Our question: at what biaxial strain in the (110) plane does the density of Sr2TiMoO6 (I4/m) reach 5.633 g/cm³, within 0.010 g/cm³? We answer it with PBEsol calculations in the unnamed plane-wave code. Our choice is limited to -1, 0, +1 and +2 %. Any other setting is outside what we can compute.

First try: 0 %. This gives 5.720 g/cm³.

So far the value is too high. Since stretching a crystal usually lowers its density, the search moves to +1 %. That run gives 5.637 g/cm³. The result lies within the tolerance. The search is over after two runs.